### Finding the biaxial strain in the (001) plane that gives CaLi2GeO4 (I-42m) a target mean nearest-neighbour distance

The question here is at which biaxial strain in the (001) plane the mean nearest-neighbour distance of CaLi2GeO4 (I-42m) reaches 1.9136 Å, within 0.0020 Å. We answer it with PBEsol+D3 calculations in GPAW. You can choose from 0, +1.5, +3 and +4.5 %. Other settings cannot be run.

We start at 0 % and get 1.8994 Å.

Running +1.5 % next gives 1.9127 Å. This setting was chosen because the value was too low and stretching a crystal usually moves its atoms apart. Since the value is within the tolerance, the workflow stops at this point.